Target: a density of 5.522 g/cm³ for ZnGeN2 (P2_1/c), within 0.006 g/cm³. Calculations with PBE in VASP 6.6.1 search over strain along [100] under uniaxial stress. Runs can be made at -1, 0, +1 and +2 % and at no other settings.

Run one: 0 %, with 5.566 g/cm³.

The value so far is too high. Since stretching a crystal usually lowers its density, the next run uses +1 %, which gives 5.537 g/cm³.

Going further in the same direction, to +2 %, gives 5.509 g/cm³.

Between the neighbouring settings +1 % and +2 % the result passes 5.522 g/cm³, yet neither result is within tolerance. Closest: +2 %, with 5.509 g/cm³. Interpolating linearly gives about +1.5 %.